The aim of this search is an elastic constant C12 of 107.24 GPa within 4.00 GPa among 11 crystals with the Heusler structure. The elastic constant C12 of each candidate was calculated individually with PET-OMat-S in UPET 0.3.1. The mean nearest-neighbour distance of each candidate is known from earlier calculations and is listed below.

| candidate | mean nearest-neighbour distance (Å) |
|---|---|
| FeCo2Si | 2.43 |
| MgZn2Ag | 2.79 |
| Mn2MoSi | 2.50 |
| NiAg2Ru | 2.71 |
| AlCu2Ag | 2.63 |
| Cu2AuSn | 2.76 |
| LiPd2Sn | 2.75 |
| NbCo2Ir | 2.60 |
| MgZn2Cu | 2.68 |
| MnTlNi2 | 2.65 |
| MgZn2Au | 2.76 |

Earlier results for crystals with the Heusler structure show that those with a larger mean nearest-neighbour distance mostly have a lower elastic constant C12. I used this to guide the choice of the next candidate.

The first candidate is FeCo2Si, whose elastic constant C12 comes out as 167.70 GPa.

Since the result exceeds the target, the next candidate has a larger mean nearest-neighbour distance. I took NbCo2Ir (2.60 Å) and obtained 243.11 GPa.

The result of NbCo2Ir departs from the expected trend and moves away from the target, so more than the mean nearest-neighbour distance is involved. The search went on. Since the result exceeds the target, the next candidate has a larger mean nearest-neighbour distance. I took MgZn2Ag (2.79 Å) and obtained 72.11 GPa.

A straight line through the last two results puts the target at a mean nearest-neighbour distance of about 2.75 Å. Of the remaining candidates, LiPd2Sn comes nearest (2.75 Å), and it gives 104.62 GPa.

With this result, the crystal meets the target value 107.24 GPa, and no further candidates were needed.